### Determination of the strain along [100] under uniaxial stress at which W2TeS3 (Pmc2_1) attains a prescribed band gap

For W2TeS3 (Pmc2_1), the strain along [100] under uniaxial stress is sought at which the band gap amounts to 1.21 eV, with a tolerance of 0.01 eV. Calculations with HSE06@PBE in GPAW serve to find it. The geometries had been obtained in advance by relaxation with PBE+D3(BJ). The settings open to calculation are restricted to -3.6, -2.4, -1.2 and 0 %.

The search is begun at 0 %, where 1.18 eV is obtained.

A value that is too low was obtained in the first run, which used the end point of the range of settings. The remaining settings all lie on one side of it, and −2.4 % is taken next. It gives 1.25 eV.

A straight line drawn through the last two points meets the target at about −1.0 %. The next run is carried out at the nearest available setting, −1.2 %, with the result 1.21 eV.

This value lies within the tolerance of the target, so the search is concluded after three runs.